Films that contain gallium with a given ionisation energy

Which of 13 films that contain gallium has an ionisation energy of 5.284 eV, within 0.030 eV? The ionisation energy is calculated for one candidate at a time with HSE03 in VASP 6.6.1. The calculations use structures relaxed earlier with r2SCAN. The table lists the band gap of each candidate as obtained in earlier calculations.

```
candidate         crystal structure    film  band gap (eV)
GaIn2Sb3(010)                  Imm2  20.3 Å           0.65
Ga3Sb2As(100)                 I-4m2   6.3 Å           0.41
GaCuTe2(110)                  I-42d   8.5 Å           1.53
AlGaIn3P5(11-20)                R3m   8.1 Å           1.90
Ga3AsN2(010)                 Cmc2_1   8.9 Å           1.91
GaAs(001)                      Pa-3  10.6 Å           1.06
Al3GaInP5(11-20)                R3m   7.8 Å           1.89
AlGa2B3N6(010)                   Cm   4.3 Å           1.65
AlGaPN(11-20)                  P3m1   8.7 Å           1.35
ScGaN2(11-20)                  P3m1   6.7 Å           2.74
Al2Ga3As5(100)                I-4m2   4.0 Å           2.27
Ga2InAs3(010)                  Imm2  18.7 Å           1.13
GaIn2SbAs2(100)                Imm2   4.3 Å           1.91
```

For films that contain gallium, earlier results indicate that the ionisation energy mostly rises with the band gap: a larger band gap usually means a higher ionisation energy. This informs the selection.

1. The first candidate, AlGa2B3N6(010), gives an ionisation energy of 5.523 eV.
2. To lower the result, Ga2InAs3(010), with a smaller band gap of 1.13 eV, is calculated next: 5.155 eV.
3. The last two results, joined by a straight line, point to a band gap near 1.31 eV. Among those left, AlGaPN(11-20) at 1.35 eV is closest, and it gives 5.301 eV.

The search ends here, as this crystal fulfils the requirement.